Search among 15 crystals of four elements for one with a maximum zone-centre phonon frequency without LO shift of 324.6 cm⁻¹, with a tolerance of 30.0 cm⁻¹. The maximum zone-centre phonon frequency without LO shift of each candidate is calculated in turn, with PET-OMat-S in UPET 0.3.1.

Earlier calculations already give the volume per atom of every candidate, listed below.

```
candidate           volume per atom (Å³)
La2YAlO6 (P4/mmm)                   13.6
HfTi3Si4Ge4 (C2)                    15.7
ZrVSiC (R3m)                        13.9
TaNbMoP3 (Amm2)                     15.5
Y2Sc2AlN5 (Cm)                      12.5
Ga2TlCuTe4 (I-42m)                  34.0
Co4NiCu2Ir (P2/m)                   11.7
HfInFeCo (F-43m)                    15.1
LaSmNi2Rh2 (Imm2)                   17.4
LiGeBO4 (I-4)                       10.4
Ta2Nb2WB5 (R-3m)                    12.0
SrMnBiAs (I4/mmm)                   27.1
GaIn2AsP2 (Cm)                      25.6
TiAl5AgMo (P4/mmm)                  15.8
Ni2PtSi2Ge (Pmm2)                   13.3
```

Among crystals of four elements, a larger volume per atom has mostly gone with a lower maximum zone-centre phonon frequency without LO shift in earlier results, so the choice is made with that in mind. First candidate: Y2Sc2AlN5, with a maximum zone-centre phonon frequency without LO shift of 591.0 cm⁻¹. The result lies above the target, so the search moves to a larger volume per atom. LaSmNi2Rh2, at 17.4 Å³, gives 236.3 cm⁻¹. The two most recent results, joined by a straight line, point to a volume per atom of roughly 16.2 Å³. TiAl5AgMo, with 15.8 Å³, is the nearest remaining candidate, and its calculation gave 314.5 cm⁻¹. This is the crystal we were looking for, so the search stops here.